The following runs, performed with HSE06 in VASP, seek the strain along [001] under uniaxial stress that brings the minimum direct gap of In2AsP (P-4m2) to 0.71 eV, with a tolerance of 0.01 eV. The structural parameters on which these values rest were obtained in an earlier relaxation with PBEsol. Calculations are available only at the following settings: 0, +1.5, +3 and +4.5 %.

At 0 %, the initial calculation yields 0.92 eV. At the extreme setting used first, the value was too high. This leaves only the settings on one side to be tried. The run at +3 % gives 0.79 eV. A linear estimate based on the last two results places the target near +4.8 %. The closest setting that can be used is +4.5 %, and it yields 0.71 eV. The deviation from the target is within the tolerance, and the search stops here.